Screening crystals of space group Cmcm by lattice parameter a

I searched 8 crystals of space group Cmcm for a lattice parameter a of 7.037 Å, allowing 0.070 Å either way, calculating one candidate at a time with PBE+U in SIESTA. For all candidates the mean atomic mass was known beforehand, as listed here.

```
candidate  mean atomic mass (u)
TiSiO4                       23
TaNbO5                       51
CdSeO4                       43
FeSO4                        25
TaVO5                        45
MgSeO4                       28
CuSeO4                       34
MnSO4                        25
```

Among crystals of space group Cmcm, the earlier calculations mostly pair a higher mean atomic mass with a larger lattice parameter a. I applied this rule only to crystals of space group Cmcm when choosing the next candidate.

I calculated CdSeO4 first. The result was 5.709 Å. The value lies below the target, so I went on to TaNbO5, whose mean atomic mass is higher (51 u). It gave 7.482 Å. That is too high, so I moved to a crystal with a lower mean atomic mass: TaVO5, at 45 u. It gave 7.072 Å. The value is close enough to 7.037 Å, so this crystal is the one I wanted, found after three runs.